### Finding the share of P replaced by As that gives MgP4 (P2_1/c) the wanted mean nearest-neighbour distance

At which share of P replaced by As does the mean nearest-neighbour distance of MgP4 (P2_1/c) reach 2.2666 Å, within 0.0050 Å? I ran PBEsol calculations in VASP to find out. The settings we could run are 0, 12.5, 50, 75 and 100 %. Nothing in between was computed.

Starting at 100 % gives 2.4842 Å. First run: an extreme setting, and the value is too high. There is nothing further out in that direction, so the search moves the other way. 75 % gives 2.4030 Å. The last two runs, joined by a straight line, hit the target at roughly 33 %. 50 % is the nearest setting I can use, and it gives 2.3615 Å. Still short of the target in the right direction, so I continued to 12.5 % and got 2.2790 Å. The value is closer but not there yet, so 0 % is next. It gives 2.2675 Å. That meets the target of 2.2666 Å within the tolerance. The search is finished.

Below is the full list of runs, in the order I made them.

```
share replaced (%),mean nearest-neighbour distance (Å)
100,2.4842
75,2.4030
50,2.3615
12.5,2.2790
0,2.2675
```